## Finding a crystal with a target mean nearest-neighbour distance among crystals that contain platinum

The task: among 8 crystals that contain platinum, find one with a mean nearest-neighbour distance of 2.74 Å, within 0.01 Å. Each candidate takes a PBE calculation in VASP, run one after another. We already have the mean atomic mass for all of them, as listed below.

| candidate | structure | mean atomic mass (u) |
|---|---|---|
| Fe6NiPt | P4/mmm | 73.6 |
| AlPt3 | Cu3Au type | 153.1 |
| V2NiPt3Si2 | Pm | 100.2 |
| NiPtRu2Si3Ge | Pm | 76.6 |
| Pd2Pt3 | I4/mmm | 159.6 |
| PtPb | NiAs type | 201.1 |
| LiPt3 | Cu3Au type | 148.0 |
| Fe2CoPt | P2/m | 91.4 |

For crystals that contain platinum, earlier results suggest that the mean nearest-neighbour distance is mostly larger when the mean atomic mass is higher. We let this guide the search. First comes Fe6NiPt: 2.51 Å. Too low. We pick a crystal with a higher mean atomic mass, AlPt3 (153.1 u), and get 2.77 Å. Draw a straight line through the last two results: it reaches the target at a mean atomic mass of about 143.9 u. Among those left, LiPt3 with 148.0 u is nearest. Its result is 2.74 Å. So this is the crystal we wanted, found after three runs.